I tried to identify which of 13 crystals that contain selenium has a minimum direct gap matching 0.409 eV within 0.090 eV. For this I ran HSE06 calculations in VASP, one candidate at a time. Before these calculations, I had relaxed the crystal structures with PBEsol.

I started from the known mean atomic mass of the candidates, listed below.

```
candidate	mean atomic mass (u)
Ca2TeSe (P4/nmm)	71.7
Cd2SeS (P-4m2)	84.0
PdSeS (Pca2_1)	72.5
Mg5HgTe4Se2 (P3m1)	82.5
Hg4PbTe4Se (R3m)	159.9
ZnCd5SeS5 (P2)	72.2
Cs2TiAg2Se4 (P4_2/mcm)	93.9
ZnPb3Se4 (P3m1)	125.4
SnPbTeSe (R3m)	133.1
Ca2SeS (P-6m2)	47.8
ZnCdTeSe (Pmm2)	96.1
HgPbTeSe (R3m)	153.6
LiSbSeO (R3m)	55.9
```

My choice was guided by a trend in earlier results for crystals that contain selenium: those with a higher mean atomic mass mostly have a smaller minimum direct gap.

The first candidate I calculated was ZnCdTeSe, and its minimum direct gap came out as 1.535 eV. The value was too high. I therefore picked SnPbTeSe, with a higher mean atomic mass of 133.1 u, and got 0.374 eV. This crystal matches the target of 0.409 eV within the tolerance, which ended my search.